The search covers 8 films that contain chromium, looking for one with a maximum atomic spin moment of 4.103 μB, within 0.050 μB. Each candidate is calculated separately with PBE in GPAW 26.7.0. From earlier calculations, the mean nearest-neighbour distance of each candidate is already known:

```
candidate          crystal structure                    film  mean nearest-neighbour distance (Å)
MnCrTe2(110)                  P4/mmm                   8.6 Å                               2.8107
NaCr2CuSe4(11-20)                  –  8 Å, Cu at the surface                               2.4223
CrS2(110)                      I-42d                   7.2 Å                               2.2074
NaCrSe2(11-20)                  R-3m                   3.8 Å                               2.5418
TiCrS2(10-10)                  P-3m1                   5.9 Å                               2.3981
CrFeBP(100)                   Pmn2_1                   5.1 Å                               2.1236
CrSb2(101)                    I4/mcm                   8.6 Å                               2.7489
CrAu4(110)                      I4/m                  13.9 Å                               2.8367
```

The search is guided by earlier results for films that contain chromium, in which a larger mean nearest-neighbour distance usually came with a larger maximum atomic spin moment.

We begin with TiCrS2(10-10). Its maximum atomic spin moment comes out as 3.158 μB.

The value is below the target, so the next choice is MnCrTe2(110), with a larger mean nearest-neighbour distance of 2.8107 Å, and it gives 4.133 μB.

That is close enough to the target to end the search, after two runs, with this crystal.